Choosing the shear strain between [010] and [100] at which TiSi (Pnma) attains a required mean nearest-neighbour distance

At which shear strain between [010] and [100] does the mean nearest-neighbour distance of TiSi (Pnma) reach 2.4849 Å, to within 0.0008 Å? Calculations with PBE in Quantum ESPRESSO are used to find out. Calculations can be run only at the following settings: 0, +1.2, +2.4 and +3.6 %.

At 0 %, the starting point, the result is 2.4869 Å. With the first setting already at the limit of the range and its result too high, every remaining candidate lies on one side. Next in line is +1.2 %, with a result of 2.4849 Å. That is close enough to the target to count, and the search ends here.